# Selecting from crystals that contain sulfur a crystal with a wanted density

Exercise: which of 13 crystals that contain sulfur has a density of 5.45 g/cm³, within 0.20 g/cm³? The density is calculated with LDA in Quantum ESPRESSO, one candidate at a time. For each candidate, the mean atomic mass is given:

```
candidate,structure,mean atomic mass (u)
BaZrS3,cubic perovskite,65
ZnHgS2,R3m,83
NaAu3S2,Fd-3m,113
RbLaS2,R-3m,72
ZnAlCdAgS4,I-4,55
WMoSeS3,P3m1,76
TaWSeS3,P3m1,90
Cd6SeS5,P3m1,76
Cd2SeS,P3m1,84
SrFeSO2,P4/mmm,42
Ge2TeS,Cm,76
HgPbS2,R-3m,118
ReSeS,R3m,99
```

Earlier results for crystals that contain sulfur show mean atomic mass and density mostly rising together: a higher mean atomic mass, a higher density. The next candidate is chosen accordingly.

We start with TaWSeS3: 8.20 g/cm³. Since the value is too high, BaZrS3 follows, its mean atomic mass being lower at 65 u. It yields 4.48 g/cm³. By a straight line through the last two points, the target needs a mean atomic mass near 72 u. RbLaS2, with 72 u, is closest among the rest and yields 4.17 g/cm³. Against the rule of thumb, RbLaS2 lands further from the target. Clearly mean atomic mass alone does not decide, and we continue. To bring the value up, we choose a higher mean atomic mass. Cd2SeS has 84 u and gives 5.46 g/cm³. The search ends here: this crystal is the one sought, after four runs.